**Looking among crystals that contain sulfur for a given maximum zone-centre phonon frequency without LO shift**

I look among 13 crystals that contain sulfur for one with a maximum zone-centre phonon frequency without LO shift of 271.78 cm⁻¹, to within 7.00 cm⁻¹. Each candidate is calculated in turn with PBEsol in the unnamed code. Table of volume per atom for the candidates, taken from earlier calculations:

```
candidate,structure,volume per atom (Å³)
InAuS2,I-42d,23.598
NbS,NiAs type,15.131
CuBiS2,Pnma,21.192
BaW2S6,C2/m,24.293
MgZnS2,Pmc2_1,20.871
Zn3TeSeS,Imm2,22.994
Lu3Sb2S,P-3m1,24.058
Li2GaInS4,I-4,21.041
CaPb3Se2S2,P4/mmm,26.386
FeS,NiAs type,11.689
Mg6Se5S,R3,25.508
Hg4SeS3,P3m1,26.201
AlInS2,C2/c,23.282
```

In earlier results for crystals that contain sulfur, volumes per atom and maximum zone-centre phonon frequencies without LO shift mostly move in opposite directions, a larger volume per atom with a lower maximum zone-centre phonon frequency without LO shift. That guides which candidate I try.

1. I start with NbS: 398.07 cm⁻¹.
2. Above target, so I go to CuBiS2, with a larger volume per atom of 21.192 Å³, and get 324.28 cm⁻¹.
3. Linear estimate: a volume per atom of about 25.504 Å³. Among the remaining crystals Mg6Se5S comes closest at 25.508 Å³. It gives 317.04 cm⁻¹.
4. Too high, so next a crystal with a larger volume per atom: CaPb3Se2S2, at 26.386 Å³. It gives 175.14 cm⁻¹.
5. The result is too low. Next is Hg4SeS3, with a volume per atom of 26.201 Å³, which is smaller. It gives 275.32 cm⁻¹.

This is the crystal sought. Search finished after five runs.